Which of 8 crystals of space group Cm that contain sulfur has a minimum direct gap of 0.5 eV, within 0.1 eV? We calculate the minimum direct gap one candidate at a time with vdW-DF-cx in SIESTA.

The candidates and their mean nearest-neighbour distances, known from earlier calculations, are listed below.

| candidate | mean nearest-neighbour distance (Å) |
|---|---|
| ZnPbS2 | 2.4387 |
| In4TeSeS2 | 2.6156 |
| Sn3TeSe4S | 2.7246 |
| WMo3S8 | 2.4103 |
| YBi2SbS6 | 2.7073 |
| MgCdS2 | 2.4868 |
| Hf3TeSe4S | 2.6313 |
| Mg2ZnCdS4 | 2.4258 |

Since earlier results for crystals of space group Cm that contain sulfur show a larger mean nearest-neighbour distance mostly accompanying a smaller minimum direct gap, the search among them relied on this tendency. The search starts with YBi2SbS6, for which the minimum direct gap is 1.1 eV. This is too high, so a crystal with a larger mean nearest-neighbour distance comes next: Sn3TeSe4S, whose mean nearest-neighbour distance is 2.7246 Å. It gives 0.5 eV. This crystal therefore meets the target of 0.5 eV, which completes the search after two runs.